### Finding the biaxial strain in the (0001) plane that gives Al5Ir (R-3c) a chosen mean nearest-neighbour distance

The task is to find the biaxial strain in the (0001) plane at which Al5Ir (R-3c) has a mean nearest-neighbour distance of 2.6650 Å, to within 0.0040 Å. The calculations use RPBE in SIESTA. Only the following settings are available for runs: -1.6, -0.8, 0, +0.8 and +1.6 %.

The run at -0.8 % comes first and gives 2.6879 Å. The value so far is too high. Since stretching a crystal usually moves its atoms apart, the next setting should be -1.6 %. The run at -1.6 % gives 2.6677 Å. The value falls within the tolerance, so no further runs are needed. In all, the search took two runs.